The search concerns 13 crystals that contain zirconium. The aim is to find one with an elastic constant C33 of 138.6 GPa ± 10.0 GPa, calculating the candidates one at a time with PET-OMat-S in UPET.

Earlier calculations provide the following formation energy for the candidates.

| candidate | formation energy (eV/atom) |
|---|---|
| Zr4HfC2N3 (R-3m) | −1.506 |
| ZrHf6C4N3 (R3m) | −1.380 |
| ZrTa2N3 (P-6m2) | −1.071 |
| CaZrPt6B (P4mm) | −0.846 |
| ZrTi2CN2 (I4mm) | −1.482 |
| ZrFe2Ge2 (I4/mmm) | −0.339 |
| Zr5SiN8 (R-3m) | −1.333 |
| Zr2Nb3C2N3 (R3m) | −1.121 |
| Zr2AlN (P6_3/mmc) | −1.129 |
| ZrNbH4 (R-3m) | −0.413 |
| ZrVN2 (P-6m2) | −1.280 |
| ZrHfInC (P-6m2) | −0.744 |
| ZrVHg (I4mm) | 0.169 |

In earlier results for crystals that contain zirconium, the formation energy and the elastic constant C33 mostly move in opposite directions: a higher formation energy comes with a lower elastic constant C33. The search uses this.

The calculation for Zr2Nb3C2N3, the first candidate, yields 402.5 GPa. The value lies above the target. Next comes ZrFe2Ge2, which has a higher formation energy, namely −0.339 eV/atom, and gives 181.4 GPa. Since the value is too high, the search moves to a higher formation energy. ZrVHg, with 0.169 eV/atom, gives 136.9 GPa. The search is complete. This crystal is the one that was looked for.